## Pressure as a handle on the lattice parameter a of SiS2 (I-42d)

Task: find the pressure at which the lattice parameter a of SiS2 (I-42d) reaches 5.18 Å, within 0.02 Å. Each trial is an MS1 calculation in VASP 6.6.1. For this exercise, the available settings are limited to 0, 1.5, 3 and 6 GPa.

The first run, at 3 GPa, gives 5.40 Å.

So far the result is too high, and it is known that pressure usually shortens the lattice parameters. The search therefore continues with 6 GPa and obtains 5.17 Å.

The target of 5.18 Å is now met within the tolerance, and the search is complete.

For exactly 5.18 Å, interpolation between the runs gives a setting of about 5.87 GPa.